Calculations with PBEsol in the unnamed code are used to identify which of 11 crystals of four elements has a maximum zone-centre phonon frequency without LO shift of 645.06 cm⁻¹, to within 20.00 cm⁻¹. They are done one candidate at a time. For each candidate, the bulk modulus has already been calculated. These values are collected in the following table.

| candidate | structure | bulk modulus (GPa) |
|---|---|---|
| HfTaNbC3 | P3m1 | 304 |
| Mg2Zn3SeS4 | R3m | 66 |
| Hf2NbCN2 | P-3m1 | 287 |
| AlIn2Sb2As | P3m1 | 49 |
| RuW2MoC4 | Pmm2 | 389 |
| Zn2Cd2Te3Se | C2 | 48 |
| Al3GaInN5 | R3m | 181 |
| ZrTiSi3Ge | C2 | 139 |
| AlGa2In2Sb5 | I-4m2 | 48 |
| Be2Cd2Te3Se | C2 | 53 |
| RbCeSeO | Pmm2 | 29 |

The choice is guided by earlier results for crystals of four elements, which show that those with a higher bulk modulus mostly have a higher maximum zone-centre phonon frequency without LO shift.

For AlGa2In2Sb5, taken first, the result is 313.97 cm⁻¹. The value is below the target, which points to a higher bulk modulus. Accordingly, Hf2NbCN2 (bulk modulus 287 GPa) is calculated and gives 646.76 cm⁻¹. This crystal is therefore the one that was sought, and the search ends here.